I ask which of 9 crystals of space group Cm that contain sulfur has a band gap of 0.59 eV, within 0.04 eV, and calculate the band gap for one candidate at a time with r2SCAN+D4 in VASP 6.6.1. Before these calculations I relaxed the crystal structures with a different method, r2SCAN+D3(BJ). Each candidate's mean atomic mass is given below. These values are known before the search starts.

```
candidate     mean atomic mass (u)
GaSb3Te2SeS3                    87
Bi3SbTe4S2                     132
Ga4Se3S                         68
Al6Se5S                         49
Sb4Te3Se2S                     106
GaIn3Te2SeS                     98
In4Te2SeS                      103
Ga6Se5S                         70
Bi5SbTe8S                      148
```

Among crystals of space group Cm that contain sulfur, a higher mean atomic mass has mostly gone with a smaller band gap in earlier results. I let this guide which candidate to try. For Ga6Se5S, the first candidate, the result is 1.53 eV. Too high. I therefore pick Bi3SbTe4S2, whose mean atomic mass is higher at 132 u, and obtain 0.55 eV. The search is complete after two runs, since this is the crystal sought.